Aim: find the biaxial strain in the (001) plane at which Pb8Se5S3 (Pm) has a density of 7.72 g/cm³ (tolerance 0.02 g/cm³). Method: rev-vdW-DF2, run in Quantum ESPRESSO 7.5. Calculations are limited to the settings -1.6, -0.8, 0, +0.8 and +1.6 %.

Run 1, at -1.6 %, gives 8.11 g/cm³.
0 % next, because the value is too high and stretching a crystal usually lowers its density. Result: 7.88 g/cm³.
Drawing a straight line through the last two points puts the target near +1.11 %. The closest setting on offer is +0.8 %. Result: 7.77 g/cm³.
Not there yet, though the trend is right. The run at +1.6 % gives 7.65 g/cm³.
Between +0.8 % and +1.6 % there is no further setting, and the target of 7.72 g/cm³ sits between them. Neither result is within tolerance. Nearest: +0.8 %, giving 7.77 g/cm³. Interpolating linearly gives about +1.13 %.